We look for the biaxial strain in the (11-20) plane at which the density of Zr2Nb3C2N3 (R3m) reaches 7.884 g/cm³, within 0.020 g/cm³, and answer this with PBEsol calculations in VASP. We restrict the search to -2, -1, 0, +1 and +2 %, since the setup allows runs at these settings only.

We begin with a run at 0 %, which gives 7.779 g/cm³.

The current value is too low, and stretching a crystal usually lowers its density. The next run therefore uses -1 % and returns 7.883 g/cm³.

That meets the tolerance, and the search for 7.884 g/cm³ ends here.